## Minimum direct gap of Si3Ge3N8 (Pm) as a function of biaxial strain in the (001) plane

Calculations with PBEsol in VASP are carried out at several settings of biaxial strain in the (001) plane in order to determine where the minimum direct gap of Si3Ge3N8 (Pm) reaches 3.16 eV, within 0.01 eV. Calculations are available only at the following settings: 0, +0.75, +1.5 and +2.25 %.

An initial calculation at +0.75 % yields 3.25 eV. Being above the target, this result calls for a second run to show the direction of change. At +1.5 %, the value is 3.16 eV. This result is within the tolerance, and the search ends after two runs.